I want to find the biaxial strain in the (010) plane at which Zr3Ti4NbSi8 (Pmm2) has a volume per atom of 16.43 Å³, to within 0.02 Å³. The runs use PBE in VASP. Runs are possible only at the following settings: 0, +0.8, +1.6 and +2.4 %.

The first run, at +1.6 %, gives 16.34 Å³.

So far the result is too low. It is known that stretching a crystal usually gives it more volume. That points to +2.4 % as the next setting, and it gives 16.43 Å³.

This meets the target of 16.43 Å³ within the tolerance, which ends the search.